The goal is an ionisation energy of 7.940 eV, with a tolerance of 0.100 eV, among 12 films with (100) faces. We work through them one by one with HSE06 calculations in VASP 6.6.1. Before these calculations, the crystal structures had already been relaxed with r2SCAN. We can start from what earlier calculations tell us, namely the band gap of each candidate:

| candidate | crystal structure | film | band gap (eV) |
|---|---|---|---|
| ScIn2N3(100) | Cmc2_1 | 16.0 Å | 2.21 |
| Al2CuAsSe2(100) | I-4m2 | 3.9 Å | 1.82 |
| ThSeO(100) | P4/nmm | 6.0 Å | 2.85 |
| In2AgAsSe2(100) | I-4m2 | 8.5 Å | 0.52 |
| ScTaO4(100) | I-4m2 | 5.9 Å | 3.59 |
| ZrO2(100) | P4_2/mnm | 9.7 Å | 5.58 |
| MnSeO3(100) | Pnma | 12.0 Å | 3.72 |
| TiGeO4(100) | I-4m2 | 5.6 Å | 3.85 |
| Al3Ga2Sb5(100) | Imm2 | 8.7 Å | 1.33 |
| Al2InSbAs2(100) | Imm2 | 8.4 Å | 1.53 |
| Al2InSb3(100) | I-4m2 | 6.7 Å | 0.63 |
| ThSiO4(100) | I4_1/amd | 10.7 Å | 5.90 |

So for films with (100) faces, the earlier results suggest a rule: when the band gap is larger, the ionisation energy is mostly higher too. We use that to pick candidates.

We start with ZrO2(100), and its ionisation energy comes out at 8.581 eV. The result is above the target, so we pick a crystal with a smaller band gap, namely MnSeO3(100) at 3.72 eV, and get 6.953 eV. Too low. We go to a larger band gap and take TiGeO4(100), whose band gap is 3.85 eV. That gives 7.854 eV. This result falls within the tolerance, which makes this crystal the one being looked for.